To find the biaxial strain in the (001) plane at which Al2O3 (C2/m) has a minimum direct gap of 6.17 eV, within 0.03 eV, a series of HSE06@PBE calculations was run in GPAW 26.7.0. The geometries of the crystals come from an earlier relaxation with PBEsol. Only the settings 0, +1, +2 and +3 % were available for the runs.

We start at 0 %, where the calculation yields 6.79 eV. The opening run sat at one end of the available settings, and the value it produced was too high. The remaining candidates all lie on one side, so +1 % comes next. Its result is 6.61 eV. A straight line through the last two runs reaches the target at about +3.4 %. The nearest available setting is +3 %, which gives 6.18 eV. The value is close enough to the target, and the search ends after three runs.